The question is which of 9 films that contain indium has an ionisation energy of 5.2 eV, within 0.1 eV. The ionisation energy is calculated one candidate at a time with r2SCAN in VASP. The mean nearest-neighbour distance of each candidate is known from earlier calculations. The values are listed below.

| candidate | crystal structure | film | mean nearest-neighbour distance (Å) |
|---|---|---|---|
| AlInAsP(11-20) | P3m1 | 8.2 Å | 2.41 |
| InCl(001) | Cmcm | 6.7 Å | 2.78 |
| LiInSi2O6(001) | C2/c | 7.6 Å | 1.69 |
| AlGa3InP5(11-20) | R3m | 5.9 Å | 2.35 |
| Al3GaIn2As3P3(010) | Cm | 18.2 Å | 2.41 |
| In5Sb3As2(11-20) | R3m | 9.0 Å | 2.73 |
| InBiTe2(11-20) | R-3m | 4.5 Å | 2.98 |
| AlIn2Sb3(010) | Imm2 | 20.3 Å | 2.73 |
| In3As2P(100) | Imm2 | 6.4 Å | 2.58 |

For films that contain indium, earlier results link the mean nearest-neighbour distance and the ionisation energy. Where the mean nearest-neighbour distance is larger, the ionisation energy is mostly lower. This guides the selection.

Candidate one is Al3GaIn2As3P3(010). Its calculated ionisation energy is 5.5 eV. The target is lower than this result. A candidate with a larger mean nearest-neighbour distance is therefore chosen. In3As2P(100), at 2.58 Å, gives 5.2 eV. This matches the target of 5.2 eV within the tolerance. It is the crystal that was sought.